From 12 crystals of space group P4/mmm that contain ruthenium, a crystal with a bulk modulus of 166 GPa, within 3 GPa, is to be found. Candidates are calculated singly with PET-OMat-S in UPET. For each candidate, the mean nearest-neighbour distance from previous calculations is shown in the table below.

| candidate | mean nearest-neighbour distance (Å) |
|---|---|
| Ni2PdRuSi8 | 2.38 |
| TiGaRu2 | 2.64 |
| TaNbRu2 | 2.72 |
| ZrRuSi2 | 2.77 |
| Fe6RuGe | 2.50 |
| Al3CuRu2 | 2.57 |
| Ta3AlRu2 | 2.76 |
| Al2CoRu | 2.53 |
| NiAgRu2 | 2.62 |
| NbRu6Mo | 2.71 |
| Ni2IrRuSi8 | 2.38 |
| Al3PtRu2 | 2.59 |

The choice is guided by a trend seen in earlier results for crystals of space group P4/mmm that contain ruthenium: the mean nearest-neighbour distance and the bulk modulus mostly rise together. First, Fe6RuGe is calculated. Its bulk modulus is 127 GPa. Since the value is too low, TiGaRu2 is calculated next for its larger mean nearest-neighbour distance of 2.64 Å. The result is 202 GPa. From a straight line through the two latest results, a mean nearest-neighbour distance of about 2.57 Å is expected. Of the remaining crystals, Al3CuRu2 (2.57 Å) is nearest, giving 161 GPa. A linear estimate from the last two results places the target near a mean nearest-neighbour distance of 2.58 Å. The closest remaining candidate, Al3PtRu2 at 2.59 Å, yields 192 GPa. The search is recorded as unsuccessful after four runs. The mean nearest-neighbour distance of the wanted crystal should lie between 2.57 Å and 2.59 Å, as inferred from the results and the rule that guided the search. Among the untried candidates, none has a mean nearest-neighbour distance in that range. Of the computed crystals, Al3CuRu2 came closest, at 161 GPa.